Question: which of the 11 crystals of space group Cm has a band gap of 1.196 eV, within 0.050 eV? I calculate the band gap with PBE in VASP, one candidate at a time. Before these calculations I had relaxed all crystal structures with PBEsol.

The mean atomic mass is already known for every candidate:

```
candidate,mean atomic mass (u)
MgZnCdO3,41.68
ZnCdSe2,83.93
Sc3Al2InN6,32.31
Pb2Bi2Te5,163.37
Ge3SnTe4,105.88
ZrSiC2,35.83
VW2CN2,76.44
WGeO5,48.07
Ta3Si3C5,62.47
Ge2Sb2Te4Se,108.68
AlGa2InSb3As,90.18
```

In earlier results for crystals of space group Cm, mean atomic masses and band gaps mostly move in opposite directions, a higher mean atomic mass with a smaller band gap. That guides which candidate I try.

First candidate: AlGa2InSb3As. Its band gap comes out as 0.000 eV. Below target, so I go to Sc3Al2InN6, with a lower mean atomic mass of 32.31 u, and get 1.201 eV. The search ends with Sc3Al2InN6 at 1.201 eV, in two runs.